Calculations with revPBE, performed in Quantum ESPRESSO, are used to locate the biaxial strain in the (100) plane at which SiO2 (I4_1/amd) has a volume per atom of 8.928 Å³, within 0.030 Å³. Within this study, a crystal can be computed at 0, +1.5, +3 and +4.5 % only.

An initial run is made at +4.5 %, and it gives 9.489 Å³.

It is well established that stretching a crystal usually gives it more volume. As the current result was too high, the setting +3 % was the sensible next choice, and it returned 9.303 Å³.

A linear estimate from the two most recent results points to roughly 0.0 %. The closest setting that can be used is 0 %, and it yields 8.919 Å³.

The value is acceptably close to 8.928 Å³, and no further runs are required.